Which strain along [110] under uniaxial stress brings the transverse strain of ZnO (zinc blende) to 0.4 %, within 0.1 %? The answer is sought with PBEsol in VASP 6.6.1. Calculations are available only at the following settings: -2.4, -1.2, +1.2 and +2.4 %.

The first run, at +2.4 %, gives -0.9 %. The value so far is too low. Since a crystal that is stretched in one direction usually shrinks across it, the next run moves to +1.2 %, which gives -0.5 %. The last two runs, joined by a straight line, point to about -1.5 %. The run at -1.2 %, the nearest setting, gives 0.4 %. With this value inside the tolerance, no further runs are needed.